# Finding the pressure at which Sc2AlGaO6 (P-6m2) reaches a target lattice parameter a

At which pressure does the lattice parameter a of Sc2AlGaO6 (P-6m2) reach 3.1890 Å, within 0.0030 Å? Calculations with LDA in VASP 6.6.1 are used to find it. Calculations are limited to 0, 4, 8, 12 and 16 GPa.

Starting at 0 GPa gives 3.2297 Å.

The search moves to 4 GPa, because the value is too high and pressure usually shortens the lattice parameters. At 4 GPa the result is 3.2117 Å.

The last two results, joined by a straight line, reach the target at about 9.0 GPa. At 8 GPa, the nearest available setting, the result is 3.1951 Å.

Moving further the same way, to 12 GPa, gives 3.1797 Å.

Between the neighbouring settings 8 GPa and 12 GPa the result passes through 3.1890 Å, yet neither is within tolerance. The nearer of the two is 8 GPa, giving 3.1951 Å. The linear estimate for the target is about 9.6 GPa.